Finding the pressure at which BN (wurtzite) reaches a target density

We sought the pressure at which the density of BN (wurtzite) reaches 3.54 g/cm³, within 0.01 g/cm³, using PBEsol calculations in VASP 6.6.1. Runs can be carried out only at 0, 4, 8 and 16 GPa, with no intermediate settings.

A first calculation at 8 GPa gives a value of 3.57 g/cm³. So far the value is too high. It is known that pressure raises the density, and the search therefore continues with 4 GPa, for which we obtain 3.54 g/cm³. The result lies close enough to 3.54 g/cm³ to fall within the tolerance, and no further runs are needed.